The question here: at what strain along [11-20] under uniaxial stress does the uniaxial stress of NbN (WC type) reach 7.17 GPa, within 1.00 GPa? We answer it with r2SCAN calculations in the unnamed plane-wave code. Only the settings -2, -1, +1 and +2 % can actually be computed here.

A first run at +2 % comes out at 9.73 GPa. So far the result is too high. We know that more stretching needs more tensile stress. That points us to -1 %, and this run gives -5.35 GPa.

Between -1 % and +2 % lies the answer, so we go to +1 % next. The result is 4.93 GPa. The target of 7.17 GPa lies between the results for +1 % and +2 %, but neither is within the tolerance. The closest is +1 %, with 4.93 GPa. A straight line between the two results would reach the target at about +1.5 %.

Here are all of these runs together, in the order in which we did them.

| strain (%) | uniaxial stress (GPa) |
|---|---|
| 2 | 9.73 |
| -1 | -5.35 |
| 1 | 4.93 |